**Matching a target band gap within crystals of space group P2/m**

This entry searches 8 crystals of space group P2/m for one whose band gap is 0.697 eV to within 0.030 eV. Candidates are calculated one after another with LAK, using VASP 6.6.1. All structures were first relaxed with PBE+D3(BJ), and the properties were then calculated on those geometries.

The mean atomic mass of every candidate is already known and is listed below.

\begin{tabular}{lr}
\hline
candidate & mean atomic mass (u) \\
\hline
ZrHfTa2Te8 & 138 \\
TaPtTe4 & 148 \\
NbPtTe4 & 133 \\
VPtTe4 & 126 \\
ZrHf2TiS8 & 63 \\
LiGaH4O4 & 14 \\
HfPtSe4 & 115 \\
ZrTi3S8 & 41 \\
\hline
\end{tabular}

Within crystals of space group P2/m, previous results suggest that a higher mean atomic mass usually comes with a smaller band gap, so the mean atomic mass serves as a guide.

1. The crystal HfPtSe4 comes first, and its band gap turns out to be 0.422 eV.
2. That is too low, so a crystal with a lower mean atomic mass is chosen next: ZrHf2TiS8, whose mean atomic mass is 63 u. It gives 0.715 eV.

This meets the target of 0.697 eV within the tolerance, so this crystal is the match, after two runs.